**Setting the in-plane stress of Mn2Co2N (P4/mmm) by biaxial strain in the (110) plane**

For Mn2Co2N (P4/mmm), we look for the biaxial strain in the (110) plane that brings the in-plane stress to −6.9 GPa, to within 0.6 GPa, using PET-OMat-S calculations in UPET 0.3.1. For this, the options are -2, -1, +1 and +2 %, with nothing outside that list.

Run one is at +1 % and comes out at 2.9 GPa. −2 % comes next, because the value is too high and more stretching needs more tensile stress. This run gives −7.0 GPa. That falls within tolerance, which finishes the search in two runs. By interpolation, the setting for exactly −6.9 GPa would be about −1.97 %.